The question is at which strain along [001] under uniaxial stress the volume per atom of TiVO4 (I-4m2) comes to 11.525 Å³, within 0.008 Å³. It was answered by calculations with MACE-MPA-0 using MACE. No settings other than -3.6, -2.4, -1.2 and 0 % can be used in the calculations.

The search was begun at 0 %, where 11.622 Å³ was obtained. The result up to this point was too high. This, together with the fact that stretching a crystal usually gives it more volume, led to -1.2 % being calculated next, and 11.572 Å³ was obtained. A linear estimate from the last two runs places the target near -2.3 %. The run was made at -2.4 %, the closest setting available, and gave 11.521 Å³. With this, the target was reached to within the tolerance after three runs in total.